Which strain along [100] under uniaxial stress gives CuBiSCl2 (Cmcm) a uniaxial stress of 0.4 GPa, within 0.1 GPa? Runs with PET-OMat-S+D3(BJ) in UPET 0.3.1 settle it. The search is limited to -2, -1, +1 and +2 %, as runs at other settings are not possible.

The search starts at +2 %, with a result of 0.8 GPa.

So far the result is too high. Because more stretching needs more tensile stress, the search moves to -1 %, which gives -0.4 GPa.

The last two results, joined by a straight line, hit the target at about +1.0 %. A run at +1 %, the nearest setting, gives 0.4 GPa.

Close enough to the target. Search finished after three runs.

Below are the runs in sequence, as described above.

```
strain (%)	uniaxial stress (GPa)
2	0.8
-1	-0.4
1	0.4
```